This protocol describes a search for the biaxial strain in the (001) plane at which the volume per atom of CaH2CClO3 (C2/m) equals 12.07 Å³ within 0.03 Å³. All runs use PBE in VASP. Keep in mind that calculations are possible at -2, -1, 0, +1 and +2 % and at no other settings.

We start at 0 % and obtain 12.34 Å³.
Known from physics: stretching a crystal usually gives it more volume. With the current value too high, the search moves to −2 % and obtains 12.07 Å³.
That is close enough to the target, and no further run is needed.